PBEsol calculations in SIESTA, one candidate at a time, are used to find which of 12 crystals that contain germanium reaches an elastic constant C44 of 36.64 GPa within 4.00 GPa. Previously calculated volumes per atom of the candidates are given below.

```json
[
  {"candidate": "TiPtGe", "structure": "half-Heusler", "volume per atom (Å³)": 17.4},
  {"candidate": "GeSn", "structure": "zinc blende", "volume per atom (Å³)": 29.1},
  {"candidate": "CoGe", "structure": "P2_13", "volume per atom (Å³)": 12.0},
  {"candidate": "Ge3As4", "structure": "P-43m", "volume per atom (Å³)": 23.3},
  {"candidate": "ZnNi2Ge", "structure": "Heusler", "volume per atom (Å³)": 11.8},
  {"candidate": "Ge2TeSe", "structure": "P4/mmm", "volume per atom (Å³)": 24.5},
  {"candidate": "SrLi2GeS4", "structure": "I-42m", "volume per atom (Å³)": 20.5},
  {"candidate": "SiGe", "structure": "zinc blende", "volume per atom (Å³)": 21.6},
  {"candidate": "WSiGe", "structure": "I4mm", "volume per atom (Å³)": 14.3},
  {"candidate": "MgGeSeS", "structure": "R3m", "volume per atom (Å³)": 20.5},
  {"candidate": "NaTlGeF6", "structure": "F-43m", "volume per atom (Å³)": 16.1},
  {"candidate": "SiGe3", "structure": "P-4m2", "volume per atom (Å³)": 22.4}
]
```

Among crystals that contain germanium, a larger volume per atom has mostly gone with a lower elastic constant C44 in earlier results, and this guides the search. For SiGe, the first candidate, the elastic constant C44 is 72.33 GPa. To lower the result, the next candidate has a larger volume per atom: Ge2TeSe at 24.5 Å³, yielding 20.79 GPa. Linear estimation suggests a volume per atom of about 23.6 Å³. Among those left, Ge3As4 (23.3 Å³) is closest, with a result of 38.31 GPa. This crystal meets the target of 36.64 GPa, ending the search after three runs.